Among 11 crystals of space group P4/mmm, which one has a mean nearest-neighbour distance of 2.19 Å, within 0.03 Å? We calculate the mean nearest-neighbour distance one candidate at a time with SevenNet-l3i5 in SevenNet. Each candidate's mean atomic mass is already available, as listed here:

| candidate | mean atomic mass (u) |
|---|---|
| Cs2InPBr6 | 89.10 |
| Ca2Ti2O5 | 28.43 |
| TiZnAu6 | 161.88 |
| MgGaHC | 26.76 |
| MnCrTe2 | 90.53 |
| ScAlP2 | 33.47 |
| TiGaCu6 | 62.36 |
| V2ZnAl | 48.56 |
| Al2PtRh | 87.99 |
| HfNbCN | 74.35 |
| CsLaBi2O7 | 72.89 |

So, going by earlier results for crystals of space group P4/mmm, a higher mean atomic mass mostly means a larger mean nearest-neighbour distance, and that is how the candidate is chosen.

1. The first candidate is Cs2InPBr6, with a mean nearest-neighbour distance of 2.96 Å.
2. The result is too high, so a crystal with a lower mean atomic mass comes next: MgGaHC, with a mean atomic mass of 26.76 u. It gives 2.20 Å.

That matches the target of 2.19 Å, so this is the crystal the search was after.